The task is to find the share of O replaced by N at which BaTiO3 (R3m) has a lattice parameter a of 5.817 Å, to within 0.010 Å. Calculations with MACE-MPA-0, run in MACE 0.3.16, are used for this. The setting can take only the values 0, 4.76, 8.33 and 16.67 %, and each run uses one of these.

Starting at 0 %, the calculation gives 5.744 Å. Since the first run sat at the end of the available range and fell short of the target, the remaining candidates all lie on one side. 4.76 % is taken next and yields 5.814 Å. This is within the tolerance, so the search ends.